Screening crystals of three elements by density

The aim is a crystal with a density of 6.288 g/cm³, within 0.100 g/cm³, chosen from 11 crystals of three elements. Candidates are calculated one by one with Stillinger-Weber in LAMMPS. I already know the mean atomic mass of all candidates. Here it is:

```
candidate          mean atomic mass (u)
Hg4Te3Se (Cm)                     158.0
Cd5HgSe6 (Cm)                     103.0
Zn2HgTe3 (P6_3mc)                 119.0
Hg3SeS2 (Cc)                      124.1
Cd2HgSe3 (I-4m2)                  110.4
Cd5Se2S3 (I-4m2)                   81.6
Zn4Se3S (Cc)                       66.3
Hg4Se3S (Pm)                      133.9
Zn5CdTe6 (P3m1)                   100.4
Cd4HgSe5 (P6_3mc)                 104.5
Hg6SeS5 (P3m1)                    120.2
```

I rely on a pattern seen earlier for crystals of three elements: those with a higher mean atomic mass mostly show a higher density.

Starting with Cd5Se2S3, I get 5.223 g/cm³. That is too low, so I turn to a crystal with a higher mean atomic mass: Cd4HgSe5, at 104.5 u. It gives 6.249 g/cm³. That is within the tolerance, so this is the crystal I was looking for.